This section looks for the pressure that gives TaNb2CN2 (C2/m) a lattice parameter c of 5.3972 Å, allowing a tolerance of 0.0030 Å. The calculations were carried out with PBE in VASP. It should be said that runs could only be carried out at 0, 4, 8 and 12 GPa, and no intermediate settings were considered.

I started at 0 GPa, which gives 5.4196 Å.

It is known that pressure usually shortens the lattice parameters. As the result up to this point was too high, this pointed towards 4 GPa, which gave 5.3993 Å.

This is within the tolerance, so the search ended here.